Take Hf2N2O (Cm). Which share of Hf replaced by Zr gives it a lattice parameter c of 8.20 Å, to within 0.01 Å? We'll find out by running MACE-MPA-0+D3(BJ) in MACE. The choices are 0, 16.7, 50, 83.3 and 100 %. Those are the only settings we can run.

We start at 16.7 %. That gives 8.13 Å. That's too low. One run doesn't tell us which way to go. So we try 50 % next. It gives 8.20 Å. Close enough to 8.20 Å. We can stop.